# Picking one of the crystals of space group Pmm2 that contain rhodium by its volume per atom

Among 9 crystals of space group Pmm2 that contain rhodium, I looked for one with a volume per atom of 13.159 Å³ to within 0.100 Å³. The calculations were done with PBEsol in VASP, one candidate at a time.

Below, each candidate is listed with its mean atomic mass, which was known beforehand.

```
candidate     mean atomic mass (u)
Co2NiRh                      69.87
Al6CoNi3Rh2                  50.23
Co11Rh                       62.60
PtRhMo2                     122.47
Al4NiCuRhRu                  54.27
AlCuRh2                      74.09
Rh5Re3                      134.15
Al8Co3Cu3Rh2                 49.32
Co6NiRh                      64.40
```

What helps here is that, for crystals of space group Pmm2 that contain rhodium, earlier results show a higher mean atomic mass mostly going with a larger volume per atom. I picked candidates on that basis.

I started with Al6CoNi3Rh2, which gave 12.206 Å³. That is too low, so the next candidate has a higher mean atomic mass: AlCuRh2, with 74.09 u. It gave 13.097 Å³. Since that is close enough to 13.159 Å³, this crystal is the one the search was meant to find, and the search ends after two runs.